### A screen of crystals that contain strontium for a target effective electron mass

The target is an effective electron mass of 0.51 mₑ, within 0.02 mₑ. The candidates are 9 crystals that contain strontium. One candidate at a time is calculated with revPBE in GPAW 26.7.0. Before these calculations, all structures were relaxed with PBE.

Earlier calculations provide the band gap for all candidates. The table gives them.

| candidate | structure | band gap (eV) |
|---|---|---|
| BaSrMg4As4 | P-3m1 | 1.2 |
| RbSrLaWO6 | F-43m | 2.6 |
| BaSrMg4P4 | P-3m1 | 1.3 |
| SrAl2SnO6 | R32 | 0.7 |
| SrHfAl2O6 | R32 | 3.7 |
| BaSrF4 | R-3m | 6.8 |
| Sr2ZrPbO6 | P4/mmm | 0.7 |
| BaSrMg4Sb4 | P-3m1 | 0.9 |
| SrLaTlWO6 | F-43m | 2.3 |

For crystals that contain strontium, the band gap and the effective electron mass tend to rise together. A larger band gap usually means a larger effective electron mass. The search uses this pattern. First, SrLaTlWO6 is calculated. It gives 0.66 mₑ. This is above the target. The next candidate should have a smaller band gap. The choice is SrAl2SnO6 (0.7 eV), which gives 0.26 mₑ. If the last two results are joined by a straight line, the target corresponds to a band gap of roughly 1.7 eV. Among those not yet calculated, BaSrMg4P4 (1.3 eV) is nearest, and the result is 0.52 mₑ. This crystal meets the target of 0.51 mₑ. The search ends here.